This section finds the share of O replaced by S giving MgZn4O5 (Imm2) a density of 3.648 g/cm³, within 0.070 g/cm³, using r2SCAN calculations in the unnamed plane-wave code. No runs are provided outside the set 0, 40, 60, 80 and 100 %.

At 40 %, the first calculation yields 4.535 g/cm³. This is too high. A single run does not show which direction lowers the value, so a second run is made at 60 %. It gives 4.217 g/cm³. From the last two points, a straight line predicts the target at about 96 %. Running at 100 %, the nearest available value, gives 3.674 g/cm³. This value meets the target within the tolerance, and the search is finished after three runs.

The runs described above are listed below in the order in which they were made.

| share replaced (%) | density (g/cm³) |
|---|---|
| 40 | 4.535 |
| 60 | 4.217 |
| 100 | 3.674 |